The question was at which biaxial strain in the (0001) plane the density of AlGaSbAs (R3m) reaches 4.82 g/cm³, within 0.02 g/cm³. It was answered by calculations with PET-MAD-S 1.6 in UPET. No runs can be made at settings other than -3, -1.5, 0, +1.5 and +3 %.

First, a run at 0 % was made, giving 4.71 g/cm³.
Because the result so far was too low and stretching a crystal usually lowers its density, -3 % was chosen next. It gave 4.93 g/cm³.
A linear estimate from the last two runs puts the target at about -1.5 %, so the nearest setting available, -1.5 %, was used next. It gave 4.82 g/cm³.
This agrees with the target of 4.82 g/cm³ within the tolerance. In total, three runs were made.